The question is at which biaxial strain in the (11-20) plane the effective hole mass of Ti2Pt2SiGe (R3m) reaches 0.652 mₑ, within 0.004 mₑ. Calculations with GLLB-SC in GPAW answer it. Before these calculations, all structures were relaxed with PBEsol. Calculations can be performed at -1, 0, +1 and +2 % and at no other setting.

Run 1: 0 %. Result: 0.673 mₑ. This is above the target. A second point is needed to see the trend. It is taken at -1 % and gives 0.788 mₑ.

The target lies the other way. The run at +1 % gives 0.661 mₑ. The direction was right. The step was too short. A run at +2 % follows and gives 0.651 mₑ. The target of 0.652 mₑ is met within the tolerance. The search stops here.